The question is which thickness of a hydrogen-capped film with (111) faces brings the electron affinity of Sn (diamond) to 4.413 eV, within 0.010 eV. Calculations with r2SCAN+rVV10 in VASP answer it. These calculations start from structures relaxed with r2SCAN. The set of possible settings is limited to 3.8, 7.6, 11.3 and 15.1 Å.

First setting: 15.1 Å. Result: 4.464 eV. The first setting lay at the edge of the range. The resulting value was too high. The search could only continue in one direction. It continued with 7.6 Å. The value there is 4.332 eV.

The target is bracketed by 7.6 Å and 15.1 Å. The setting 11.3 Å sits between them and gives 4.413 eV. This is within the tolerance. The search ends.